### On the pressure at which TiVMoN3 (Imm2) attains a set volume per atom

For TiVMoN3 (Imm2), the pressure is varied until the volume per atom equals 9.076 Å³ within 0.010 Å³. All runs use PBEsol in VASP. The available settings are limited to 0, 3, 6 and 9 GPa.

The search begins at 0 GPa, which gives 9.236 Å³. So far the result is too high. It is known that pressure lowers the volume per atom. The next setting was therefore 3 GPa, which gave 9.152 Å³. A straight line through the two latest results meets the target at about 5.7 GPa. The setting 6 GPa is taken as nearest and gives 9.072 Å³. This is close enough to the target. The search was completed in three runs.